## Solution sheet: mean nearest-neighbour distance of crystals of space group I4/mmm

Among 15 crystals of space group I4/mmm, which one has a mean nearest-neighbour distance of 2.5126 Å, within 0.0300 Å? Calculations with WC in GPAW 26.7.0 check one candidate at a time.

Each candidate's mean atomic mass is known in advance. It is given below.

| candidate | mean atomic mass (u) |
|---|---|
| SrNi2Ge2 | 70 |
| Pb3Te2Se | 159 |
| Sn | 119 |
| K2Na2Br2O | 43 |
| LaCu2Ge2 | 82 |
| Cd3Te2Se | 112 |
| TiAl2 | 34 |
| Bi2TeO2 | 116 |
| Ge3Te2Se | 92 |
| Ni | 59 |
| SiPb2O4 | 72 |
| Hf2Au | 185 |
| CaFe2As2 | 60 |
| HfPd2 | 130 |
| Sn3Te2Se | 115 |

Earlier results for crystals of space group I4/mmm help here. In these, the mean nearest-neighbour distance is mostly larger when the mean atomic mass is higher. LaCu2Ge2 is calculated first. Its mean nearest-neighbour distance is 2.5998 Å. Above the target. The next candidate, SrNi2Ge2, has a lower mean atomic mass of 70 u. It gives 2.5346 Å. The result meets 2.5126 Å. This is the crystal we sought, found after two runs.